### A target longitudinal speed of sound among crystals of space group R32

Target: a longitudinal speed of sound of 5.48 km/s, within 0.09 km/s, among 11 crystals of space group R32. Each candidate is calculated with SevenNet-l3i5 in SevenNet, one after the other. Values of the mean nearest-neighbour distance, known from earlier calculations, are available for every candidate:

```
candidate  mean nearest-neighbour distance (Å)
Mo3AsP2                                   2.48
La3AlO6                                   2.15
Ta2WN3                                    2.20
ScGaO3                                    2.01
ScInO3                                    2.12
Sc3AlO6                                   2.00
Sc4Se3O3                                  2.31
PtRu5                                     2.67
VMo2N3                                    2.14
Al2PbB2O7                                 1.56
AlInSe3                                   2.62
```

Earlier results for crystals of space group R32 show that those with a larger mean nearest-neighbour distance mostly have a lower longitudinal speed of sound. The search uses this to choose the next candidate.

The first run, for Ta2WN3, yields a longitudinal speed of sound of 5.71 km/s. The result lies above the target. Next is Sc4Se3O3, whose mean nearest-neighbour distance of 2.31 Å is larger, and the calculation gives 5.46 km/s. This crystal meets the target of 5.48 km/s, found after two runs.